Among 11 crystals that contain aluminium, we want the one that reaches a minimum direct gap of 0.52 eV, within 0.10 eV. We compute the minimum direct gap with PBEsol in GPAW, one crystal after another. We know the formation energy of every candidate from earlier calculations. The table shows them.

| candidate | structure | formation energy (eV/atom) |
|---|---|---|
| Al8As5P3 | Pm | -0.48 |
| Al3SbAsP | Imm2 | -0.33 |
| ZnAl2S4 | I-4 | -1.02 |
| Al3B3AsN5 | Cm | -0.66 |
| AlIn2Sb2P | I-4m2 | -0.12 |
| Al2InBiP2 | Cm | -0.22 |
| AlInCu2Se4 | I-4 | -0.50 |
| AlGaIn2S6 | P1 | -0.71 |
| ZnAl4CdO8 | Cm | -2.41 |
| LiAlCd2Te4 | I-42m | -0.52 |
| AlInO3 | R32 | -2.27 |

Among crystals that contain aluminium, a higher formation energy mostly goes with a smaller minimum direct gap, judging by earlier results. That guides our choice here. We begin with AlInO3 and get 2.82 eV. That is too high, so we pick a crystal with a higher formation energy: Al8As5P3, at -0.48 eV/atom, which gives 1.24 eV. That lands too high. We choose AlIn2Sb2P, which has a higher formation energy of -0.12 eV/atom, and get 0.25 eV. Fitting a straight line to the last two results, we land at a formation energy of roughly -0.22 eV/atom. Among those left, Al2InBiP2 is closest with -0.22 eV/atom, and it gives 0.48 eV. That matches what we want, so this crystal is our answer.